For Pd (fcc), the share of Pd replaced by Au is sought that yields a density of 14.487 g/cm³, with a tolerance of 0.400 g/cm³. Answers are obtained from r2SCAN calculations carried out with VASP. The available runs are restricted to settings of 0, 25, 50, 75 and 100 %.

At 75 %, the first result is 17.153 g/cm³. The result exceeds the target. As the direction of the dependence is not yet known, a further run at 25 % is performed, yielding 13.744 g/cm³. Since the target is bracketed by the runs at 25 % and 75 %, an intermediate setting, 50 %, is chosen. It yields 15.526 g/cm³. Although 25 % and 50 % are neighbouring settings whose results enclose the target of 14.487 g/cm³, both remain outside the tolerance. The search therefore ends without a match. The closest result, 13.744 g/cm³, belongs to 25 %, and interpolation suggests that the target would be reached at about 35 %.